At which strain along [0001] under uniaxial stress does the volume per atom of CoNiGe4 (R-3m) reach 14.331 Å³, within 0.005 Å³? We answer this with calculations using LDA in CP2K 2026.2. Settings in between cannot be run. The allowed settings are -1, -0.5, 0, +0.5 and +1 %.

We begin with 0 %. This gives 14.355 Å³.

The last result was too high. The next step follows from the fact that stretching a crystal usually gives it more volume. We therefore try -1 %. The run gives 14.306 Å³.

By a straight line through the last two points, the target lies at about -0.49 %. We run at -0.5 %, the nearest setting. This gives 14.331 Å³.

This value is close enough to the target. No further runs are needed.